The question was what strain along [111] under uniaxial stress brings the volume per atom of Si (diamond) to 20.273 Å³, give or take 0.004 Å³. I searched for the answer with CHGNet 0.3.0 in the chgnet package. Any run I do has to be at one of -3, -2, -1 and 0 %, as no other settings are possible.

I started at 0 % and got 20.359 Å³. The last result was too high, and since stretching a crystal usually gives it more volume, −2 % was the sensible next setting. That run gave 20.264 Å³. With −2 % and 0 % on either side of the target, the next run was at −1 %. It gave 20.273 Å³. That falls within the tolerance, so I did not need further runs. It took three runs in all.